**Mean nearest-neighbour distance of crystals of space group Cm: search for a target value**

Which of 11 crystals of space group Cm has a mean nearest-neighbour distance of 2.57 Å, within 0.03 Å? Candidates were calculated one at a time with SevenNet-0 in SevenNet.

Each candidate's mean atomic mass, known beforehand, is given in the table below.

\begin{tabular}{lr}
\hline
candidate & mean atomic mass (u) \\
\hline
VCrB2 & 31 \\
Sc3NiBC3 & 30 \\
Si7GeSn4 & 62 \\
Al3Ga4InN8 & 37 \\
AlGa3P4 & 45 \\
AlGaIn2As4 & 78 \\
Cd3HgS4 & 83 \\
FeSnBi2O6 & 69 \\
Cd2Pb8Te5S5 & 134 \\
HfSi2GeO8 & 36 \\
Sc2Al3InCu3O12 & 32 \\
\hline
\end{tabular}

The candidates were ordered using earlier results for crystals of space group Cm: in those, a higher mean atomic mass mostly meant a larger mean nearest-neighbour distance. The first candidate was Al3Ga4InN8, with a mean nearest-neighbour distance of 1.94 Å. Being too low, the result pointed to a higher mean atomic mass. Cd3HgS4 (83 u) was calculated next and gave 2.58 Å. That result was within the tolerance, and the search among the crystals ended with this one.